Locating a specified surface energy among films that contain calcium

This memo records a search among 11 films that contain calcium for a surface energy of 0.35 J/m² within 0.03 J/m², calculating one candidate at a time with PET-OMat-S in UPET 0.3.1. Mean nearest-neighbour distance for each candidate, from earlier calculations:

| candidate | crystal structure | film | mean nearest-neighbour distance (Å) |
|---|---|---|---|
| CaAl2Ge2(10-11) | P-3m1 | 6.5 Å | 2.599 |
| CaSiGe(11-20) | R3m | 3.9 Å | 2.562 |
| CaNi2Ge2(100) | I4/mmm | 6.1 Å | 2.453 |
| CaB6(110) | Pm-3m | 14.7 Å | 1.861 |
| CaCoNiP2(100) | I-4m2 | 5.7 Å | 2.336 |
| CaGa3Si(100) | I4mm | 6.8 Å | 2.688 |
| CaTe(110) | rock salt | 8.9 Å | 3.083 |
| CaSc2ZrO6(010) | P2_1/c | 5.1 Å | 1.996 |
| Ba2Ca5(100) | C2/m | 6.6 Å | 3.876 |
| CaLa5(010) | C2/m | 5.6 Å | 3.499 |
| CaNi2Si2(100) | I4/mmm | 6.0 Å | 2.397 |

Earlier results for films that contain calcium show that a larger mean nearest-neighbour distance mostly goes with a lower surface energy. This guides the choice among films that contain calcium.

First run: CaB6(110), giving 2.79 J/m². The result is above the target, so the next candidate has a larger mean nearest-neighbour distance: CaLa5(010), at 3.499 Å. It gives 0.73 J/m². Joining the last two results by a straight line gives a mean nearest-neighbour distance of roughly 3.801 Å for the target. The closest candidate left is Ba2Ca5(100), with 3.876 Å. It gives 0.36 J/m². This crystal meets the target of 0.35 J/m² within tolerance. The search ends after three runs.